### Dependence of the density of Sr3Zr2HfO9 (P4/mmm) on strain along [001] under uniaxial stress

The aim was to find the strain along [001] under uniaxial stress at which the density of Sr3Zr2HfO9 (P4/mmm) reached 6.03 g/cm³, within 0.01 g/cm³. This was determined by calculations with PBEsol in VASP. Only the settings -1, 0, +1 and +2 % were accessible to the calculations.

At 0 %, the initial calculation yielded 6.07 g/cm³.

The current value was too high, and because stretching a crystal usually lowers its density, the search turned to the side this implied. At +1 % the result was 6.03 g/cm³.

This value satisfied the tolerance set for the target, and the search finished after two runs in total.